Our target is a net spin moment per atom of 1.156 μB, within 0.050 μB, among 9 films that contain iron. Candidates are calculated one at a time with revPBE in GPAW. We used structures that had previously been relaxed with PBEsol.

We start from the density of states near the Fermi level values of the candidates, which earlier calculations have already provided.

```
candidate,crystal structure,film,DOS within 0.2 eV of the Fermi level (states/eV per atom)
Mn2Fe3Rh5(110),–,"10 Å, Mn at the surface",0.94
Fe2Co5(100),C2/m,4.1 Å,0.94
FeO(101),P4_2/mmc,7.3 Å,0.70
MnFe3B4(001),–,"8 Å, Mn at the surface",0.60
Fe2As(001),P4/nmm,11.6 Å,0.88
FeCo3(11-20),P-6m2,3.7 Å,1.13
Fe3NiB4(001),–,"8 Å, Ni at the surface",0.65
Fe2B(101),I4/mcm,8.0 Å,0.76
FeB(001),Pnma,4.0 Å,0.38
```

Earlier work on films that contain iron shows that their density of states near the Fermi level and net spin moment per atom mostly rise together: a higher density of states near the Fermi level tends to mean a larger net spin moment per atom. This informs our choice. Calculating Fe3NiB4(001) first, we find a net spin moment per atom of 0.622 μB. The value lies below the target, so we move to Fe2As(001), whose higher density of states near the Fermi level of 0.88 states/eV per atom should help. It gives 1.146 μB. This is within the tolerance of the target value, so this crystal is the one we were looking for, found after two runs.